**Finding a given band gap among crystals that contain oxygen**

Among 13 crystals that contain oxygen, the aim is one with a band gap of 6.11 eV, within 0.10 eV. Candidates are calculated one after another with HISS in the unnamed plane-wave code. The structures used here were relaxed beforehand with HSE06.

For every candidate, the mean atomic mass is known in advance:

| candidate | structure | mean atomic mass (u) |
|---|---|---|
| BeO | P4_2/mnm | 12.51 |
| ZrO2 | P2_1/c | 41.07 |
| Ba2ScAl3O8 | P3 | 37.75 |
| GeO2 | P4_12_12 | 34.88 |
| YNbO4 | I4_1/a | 40.97 |
| Ba2Sc3GaO8 | P3 | 43.37 |
| PbTiO3 | P4mm | 60.61 |
| La2MnCdO6 | R-3 | 54.12 |
| BaSrGe2O6 | Fm-3m | 46.62 |
| V2CuO6 | P-1 | 29.05 |
| TiZnO3 | R-3 | 32.25 |
| Ba2Al3FeO8 | P3 | 38.53 |
| CaO2 | C2/c | 24.03 |

For crystals that contain oxygen, earlier results show a smaller band gap mostly in those with a higher mean atomic mass. The search follows this. I started with Ba2Al3FeO8. Its band gap comes out as 5.79 eV. Below the target. Ba2ScAl3O8 has a lower mean atomic mass, 37.75 u, and gives 6.08 eV. This crystal is the one being sought, so the search ends after two runs.